## Matching a wanted electron affinity among single layers that contain sulfur

Which of 9 single layers that contain sulfur has an electron affinity of 2.94 eV, within 0.09 eV? We calculate the electron affinity for one candidate at a time, with PBEsol in GPAW. The structures themselves were not relaxed here. That was done before, with PBE. Earlier calculations give the band gap of each candidate. The table lists them.

```
candidate,band gap (eV)
Ge4TeS3,1.15
Zr2Hf2Se3S5,0.71
Ti3Se5S,0.50
BaCaBi2S4F2,0.84
PbS,1.39
FeAu2SiS4,0.21
HfSnS4,0.27
ZrSn2S6,0.87
PtSnS4,1.27
```

Among single layers that contain sulfur, a larger band gap mostly goes with a smaller electron affinity, according to earlier results. The search uses this to pick the next candidate.

BaCaBi2S4F2 comes first. It gives 4.38 eV.

Too high. PtSnS4 has a larger band gap, namely 1.27 eV, so it comes next. It gives 4.93 eV.

Against expectation, PtSnS4 moved the value away from the target. The band gap is only part of the story. We keep looking. To bring the value down, we need a larger band gap. PbS has 1.39 eV and gives 2.92 eV.

That matches the target of 2.94 eV. The search ends here, after three runs.